The question is which share of Ge replaced by Si brings the volume per atom of ZrAgGe2 (P4/nmm) to 17.18 Å³ within 0.05 Å³. It is answered by runs with PET-OMAD-S in UPET. The available settings are limited to 0, 37.5, 62.5, 75 and 100 %.

A first calculation at 62.5 % yields 16.90 Å³. The result lies below the target. The direction is not yet known from a single run. A second run at 37.5 % gives 17.16 Å³. This meets the target of 17.18 Å³. The search took two runs.